**Which of the crystals that contain lead has the effective hole mass we want**

I used optB86b-vdW in VASP to find which of 8 crystals that contain lead reaches an effective hole mass of 1.53 mₑ. The tolerance was 0.04 mₑ, and each run covered one candidate. The structures were not relaxed with the method used here. That step was done with r2SCAN. From earlier calculations we have the band gap for each candidate:

```
candidate   structure  band gap (eV)
Ti2SnPb3O9         Cm          2.338
HfTiPb2O6        Amm2          2.762
HfTiPb2O6      P4/mmm          1.659
WPbO4           P2_13          4.451
PbTe         P6_3/mmc          1.136
NbPb2BiO6        Amm2          1.745
CsRbPb2Br6     Pmn2_1          2.796
CaHf2PbO6       I-42m          3.430
```

For crystals that contain lead, earlier results link the two properties. Those with a larger band gap mostly have a larger effective hole mass. I picked candidates on that basis.

1. Ti2SnPb3O9 came first. Its effective hole mass is 0.66 mₑ.
2. This falls short. CsRbPb2Br6 has a larger band gap, 2.796 eV, so I tried it next. It gives 1.53 mₑ.

This is the one. The search among the crystals stops here.